Matching a set maximum zone-centre phonon frequency without LO shift within crystals of space group R-3m

To find which of 14 crystals of space group R-3m reaches a maximum zone-centre phonon frequency without LO shift of 688.78 cm⁻¹ within 20.00 cm⁻¹, the maximum zone-centre phonon frequency without LO shift is calculated for one candidate after another with MACE-MPA-0 in MACE 0.3.16. The table lists the bulk modulus of every candidate, taken from earlier calculations.

| candidate | bulk modulus (GPa) |
|---|---|
| CsTe2Se6 | 18 |
| Co2RhIr | 249 |
| CaHfAs2 | 72 |
| Ti2V2WC5 | 323 |
| MgAg | 56 |
| HfCrC2 | 268 |
| GeSnS2 | 65 |
| TiCrC2 | 276 |
| Li2Pd3SN8 | 96 |
| ZrCrN2 | 222 |
| Ga4InN5 | 196 |
| LaTlTe2 | 29 |
| Co2RhRu | 231 |
| Al6P2C3 | 124 |

Trend from earlier results, limited to crystals of space group R-3m: higher bulk modulus, mostly higher maximum zone-centre phonon frequency without LO shift. Candidates are picked accordingly. Run 1 is ZrCrN2. Its maximum zone-centre phonon frequency without LO shift is 461.41 cm⁻¹. This is too low, so the next candidate has a higher bulk modulus: Ti2V2WC5, with 323 GPa. It gives 676.64 cm⁻¹. This is the crystal sought, and the search ends.